Among 11 films that contain gold, we look for a maximum atomic spin moment of 3.30 μB within 0.10 μB, running PBE calculations in GPAW 26.7.0 for one candidate at a time.

The following table collects the density of states near the Fermi level of the candidates from earlier calculations.

```
candidate,crystal structure,film,DOS within 0.2 eV of the Fermi level (states/eV per atom)
Mg2MnAu(0001),–,"8 Å, Mn at the surface",0.50
Fe2Au3(001),–,"10 Å, Fe at the surface",1.15
Ni2Au5Pd3(11-20),–,"7 Å, Ni at the surface",0.83
CoAu4(311),–,"12 Å, Co at the surface",0.88
MnCo2Au(110),Pmm2,8.6 Å,0.84
ZrMnInAu(110),P4mm,4.9 Å,0.80
Ni2AgAu2(001),–,"7 Å, Ni at the surface",1.28
CoAu(110),P4/mmm,3.9 Å,1.24
CrAu4(110),I4/m,13.8 Å,0.47
CoCuAu(0001),–,"13 Å, Au at the surface",0.93
Ni3Au2(111),–,"10 Å, Au at the surface",1.21
```

Among films that contain gold, a higher density of states near the Fermi level mostly goes with a smaller maximum atomic spin moment, according to earlier results. The search uses this to pick candidates.

1. We start with Ni3Au2(111), which gives 0.73 μB.
2. Too low. We therefore turn to Mg2MnAu(0001), whose density of states near the Fermi level is lower at 0.50 states/eV per atom, and obtain 3.96 μB.
3. We are above the target and move to a higher density of states near the Fermi level: ZrMnInAu(110), at 0.80 states/eV per atom, yields 3.28 μB.

The result for ZrMnInAu(110), 3.28 μB, meets the target of 3.30 μB, so we stop here.